Choosing the biaxial strain in the (10-10) plane that gives Li8SnO6 (R-3) a wanted in-plane stress

At which biaxial strain in the (10-10) plane does the in-plane stress of Li8SnO6 (R-3) come to 1.966 GPa, within 0.400 GPa? This is answered with calculations in LAMMPS, using rigid-ion Morse. The only settings that can be computed are -2, -1, +1 and +2 %.

The search starts at -1 %. The result is -1.857 GPa. At this point the value is too low. The relevant fact is that more stretching needs more tensile stress. This points to +2 % as the next setting. The run gives 3.939 GPa. A linear estimate from the last two runs puts the target near +1.0 %. The closest setting that can be used is +1 %. The run there gives 1.952 GPa. That meets the target of 1.966 GPa. No further runs are needed.

The runs described above are summarized in the next table. Their order is the order in which they were made.

| strain (%) | in-plane stress (GPa) |
|---|---|
| -1 | -1.857 |
| 2 | 3.939 |
| 1 | 1.952 |